## Adjusting uniaxial strain along z to reach a chosen volume per atom in InP (zinc blende)

Goal: a volume per atom of 25.50 Å³ (tolerance 0.04 Å³) for InP (zinc blende), by adjusting the uniaxial strain along z. Method: PBEsol in the unnamed plane-wave code. In this setup, runs are possible only at 0, +0.46, +1.82 and +3.12 %.

At 0 %, the first result was 25.39 Å³.

So far the result is too low. It is known that stretching a crystal usually gives it more volume. On that basis I continued with +0.46 %, which gave 25.51 Å³. The result lies within the tolerance of the target, so no further runs are needed.